# Identifying, among crystals that contain tungsten, a crystal with a specified formation energy

To find a crystal with a formation energy of -2.1708 eV/atom, within 0.1000 eV/atom, among 14 crystals that contain tungsten, the candidates are calculated successively with PBEsol in VASP.

The volume per atom of each candidate is known from earlier calculations and is listed below.

```json
[
  {"candidate": "TiCuIrW (P4mm)", "volume per atom (Å³)": 14.150},
  {"candidate": "ZnWN2 (P6_3/mmc)", "volume per atom (Å³)": 9.785},
  {"candidate": "W4Mo3 (Fmm2)", "volume per atom (Å³)": 15.569},
  {"candidate": "AlW3 (Fm-3m)", "volume per atom (Å³)": 15.370},
  {"candidate": "WSiO4 (I4_1md)", "volume per atom (Å³)": 9.435},
  {"candidate": "Ta2W2Mo (Fmm2)", "volume per atom (Å³)": 16.327},
  {"candidate": "Ir3WO8 (P2/m)", "volume per atom (Å³)": 10.820},
  {"candidate": "ZrW2 (cubic Laves)", "volume per atom (Å³)": 18.168},
  {"candidate": "TiVW2O8 (Cmm2)", "volume per atom (Å³)": 10.572},
  {"candidate": "HfRuWN3 (I4mm)", "volume per atom (Å³)": 10.732},
  {"candidate": "W2SiC (P-6m2)", "volume per atom (Å³)": 12.439},
  {"candidate": "K2TiWO6 (P4/mmm)", "volume per atom (Å³)": 12.047},
  {"candidate": "TaAgW2 (Cmm2)", "volume per atom (Å³)": 16.355},
  {"candidate": "MnW (CsCl type)", "volume per atom (Å³)": 13.085}
]
```

Previous results for crystals that contain tungsten indicate that the formation energy is mostly higher where the volume per atom is larger. This relation informs the selection. The first calculation, for W2SiC, gives a formation energy of -0.0496 eV/atom. Being too high, this value points to a crystal with a smaller volume per atom. ZnWN2, with 9.785 Å³, is calculated next and gives -0.4267 eV/atom. To lower the result, the search moves to a smaller volume per atom, selecting WSiO4 (9.435 Å³). The value obtained is -2.2020 eV/atom. Accordingly, this is the crystal that was looked for, and no further candidates need be examined.